This search looked for a volume per atom of 11.1 Å³, within 0.6 Å³, among 12 crystals of three elements. The volume per atom was computed candidate by candidate with LDA in SIESTA 5.4.2. The mean atomic mass of each candidate was already known and is listed below.

| candidate | structure | mean atomic mass (u) |
|---|---|---|
| WMo3O12 | Amm2 | 41.5 |
| GaAlAs2 | P4/mmm | 61.6 |
| HfTaC2 | P2/m | 95.9 |
| Li2SiO3 | Cmc2_1 | 15.0 |
| Co2IrSn3 | Cmmm | 111.0 |
| CoAuSn2 | Imm2 | 123.3 |
| Hf2W3N5 | I4/mmm | 97.9 |
| Mg2Zn3O5 | R3m | 32.5 |
| Ga4SbAs3 | R3m | 78.2 |
| WMoTe4 | Pmma | 131.7 |
| ZrTi2N3 | P-3m1 | 38.2 |
| MgHg2S3 | Pmn2_1 | 86.9 |

The choice of candidates followed a trend seen in earlier results for crystals of three elements: where the mean atomic mass was higher, the volume per atom was mostly larger as well.

The first candidate was Co2IrSn3, with a calculated volume per atom of 17.3 Å³. Since the value exceeded the target, Ga4SbAs3 was chosen for its lower mean atomic mass of 78.2 u. Its result was 23.9 Å³. Against expectation, Ga4SbAs3 moved the result away from the target, showing that the mean atomic mass did not account for everything. The search continued. Since the value exceeded the target, Li2SiO3 was chosen for its lower mean atomic mass of 15.0 u. Its result was 9.4 Å³. A linear estimate from the last two results placed the target near a mean atomic mass of 22.4 u. The closest candidate left was Mg2Zn3O5, at 32.5 u, which gave 11.5 Å³. This crystal met the target, so the search stopped here.